## Searching among crystals of space group C2/m that contain arsenic for a chosen entropy at 298 K

Among 9 crystals of space group C2/m that contain arsenic, the aim is to find one with an entropy at 298 K of 28.4 J/(K·mol of atoms), within 0.3 J/(K·mol of atoms). The entropy at 298 K is calculated with PBEsol in VASP 6.6.1, one candidate at a time.

The table below lists the mean nearest-neighbour distance for each candidate. These values come from earlier calculations.

| candidate | mean nearest-neighbour distance (Å) |
|---|---|
| Ca6AsP2I3 | 2.95 |
| WAs2 | 2.54 |
| Mg3As2 | 2.66 |
| TaAs2 | 2.60 |
| NbAs2 | 2.60 |
| BaMg2BiAs | 2.89 |
| BaSrCd4As4 | 2.81 |
| Ca6As2PI3 | 2.97 |
| BaMg2SbAs | 2.87 |

For crystals of space group C2/m that contain arsenic, those with a larger mean nearest-neighbour distance have mostly shown a higher entropy at 298 K in earlier results. The choice of the next candidate follows this pattern.

First, Ca6As2PI3 is examined. Its entropy at 298 K is 38.6 J/(K·mol of atoms). The value exceeds the target, so the search moves to a smaller mean nearest-neighbour distance. The next candidate, NbAs2, has 2.60 Å. It yields 28.5 J/(K·mol of atoms). This crystal meets the target of 28.4 J/(K·mol of atoms) within the tolerance. Two runs were needed in total.